Here we look for a crystal with a substitution energy of 5.29 eV, within 0.20 eV, among 10 phosphorus-doped crystals. One candidate at a time is calculated with PBEsol using VASP. From earlier calculations we already know the change in volume per atom of each candidate. The table lists them.

```
candidate   crystal structure                     defect  change in volume (%)
MoSi3C4                  P3m1  P-doped, cell of 32 atoms                  3.18
ZrHfAl4C5                 R3m  P-doped, cell of 33 atoms                  3.58
Re3MoTe4S4                R3m  P-doped, cell of 24 atoms                 -0.11
ZnCdSiO4           I2_12_12_1  P-doped, cell of 28 atoms                  4.47
BaSr2Hf3O9             P4/mmm  P-doped, cell of 30 atoms                  4.32
AlGa4Sb5                   Cm  P-doped, cell of 30 atoms                 -2.38
AlSb              zinc blende  P-doped, cell of 32 atoms                 -2.25
ZrHfC2                   R-3m  P-doped, cell of 28 atoms                  2.94
RbYSO                    Pmm2  P-doped, cell of 32 atoms                  0.50
Si9GeC2                    Pm  P-doped, cell of 24 atoms                  1.42
```

What do earlier results for phosphorus-doped crystals tell us? Mostly, a larger change in volume per atom goes together with a higher substitution energy, and we will let this guide the choice. As a first try, P-doped ZrHfC2 gives 0.15 eV. Because the result is too low, we choose P-doped ZnCdSiO4, whose change in volume per atom of 4.47 % is larger. Its result is 5.16 eV. This crystal matches the target, which ends the search after two runs.